**Finding the share of Ga replaced by Al that gives ZrGa3 (I4/mmm) the wanted lattice parameter c**

The question here is at which share of Ga replaced by Al the lattice parameter c of ZrGa3 (I4/mmm) reaches 9.1453 Å, within 0.0060 Å. We answer it with PBE calculations in VASP. Runs can only be done at the following settings: 0, 3.7, 6.67 and 16.67 %.

We start at 3.7 % and get 9.1601 Å. That is too high, and from one run we cannot tell which way to go, so the second run is at 16.67 %. It gives 9.0755 Å. A linear estimate based on the last two runs lands at about 6.0 %. The run at the nearest setting, 6.67 %, gives 9.1321 Å. Neither 3.7 % nor 6.67 % gets within the tolerance, even though the target of 9.1453 Å lies between their results and no other setting sits between them. 6.67 % comes closest with 9.1321 Å. Drawing a straight line between the two results gives about 5.3 % for the target.